### Finding the pressure at which CdCu2SnTe4 (I-42m) reaches a target mean nearest-neighbour distance

At which pressure does the mean nearest-neighbour distance of CdCu2SnTe4 (I-42m) reach 2.591 Å, within 0.001 Å? Calculations with LDA in CP2K 2026.2 answer this. Calculations can be done at 0, 0.5, 1 and 1.5 GPa and at no other setting.

At 0 GPa, the first run gives 2.606 Å. It is known that pressure usually brings the atoms closer together. With the current value too high, the search continues at 1 GPa, which yields 2.591 Å. The result lies close enough to 2.591 Å, so the search stops after two runs.